Target: a band gap of 4.95 eV, tolerance 0.20 eV, among 14 crystals that contain lanthanum. The calculations use HSE06 in VASP and treat one candidate at a time. The crystal structures come from an earlier relaxation with PBE.

The table gives the known mean atomic mass of each candidate.

| candidate | structure | mean atomic mass (u) |
|---|---|---|
| LaYScSbO6 | R3 | 49.1 |
| NaLaTi2O6 | Amm2 | 35.4 |
| LaAl2BiO6 | P-3m1 | 49.8 |
| NaLaSbI | P4/mmm | 102.6 |
| LaBi | rock salt | 173.9 |
| LaScAs2O8 | I-4m2 | 38.5 |
| LaScO3 | cubic perovskite | 46.4 |
| LaAlO3 | cubic perovskite | 42.8 |
| LaCuSO | P4/nmm | 62.6 |
| LaAgTeO | P3m1 | 97.6 |
| LaAsO4 | I4_1/amd | 46.3 |
| LaAlO3 | P3m1 | 42.8 |
| LaCrO3 | R-3c | 47.8 |
| LaCuSeO | P4/nmm | 74.4 |

Earlier results for crystals that contain lanthanum show a trend: as the mean atomic mass grows, the band gap mostly falls. This trend steers the choice of the next candidate.

The first candidate is LaAl2BiO6, with a band gap of 3.36 eV. The result stays under the target. The next candidate, LaScAs2O8, has a lower mean atomic mass (38.5 u) and gives 5.17 eV. The value is too high. Next comes LaAlO3 (cubic perovskite), with a higher mean atomic mass of 42.8 u, and it gives 4.82 eV. This crystal meets the target of 4.95 eV. The search ends after three runs.